Using PBEsol in VASP 6.6.1, we determined the biaxial strain in the (001) plane required for the volume per atom of CsW2O6 (Fd-3m) to equal 14.8 Å³ within 0.1 Å³. Runs are available at -4.5, -3, -1.5 and 0 % and at no other settings.

We began at 0 %, which yielded 15.4 Å³.

The current result was too high, and given that stretching a crystal usually gives it more volume, the appropriate next setting was -3 %. This run returned 14.8 Å³. The result is within the tolerance, and no further runs were needed. In total the search took two runs.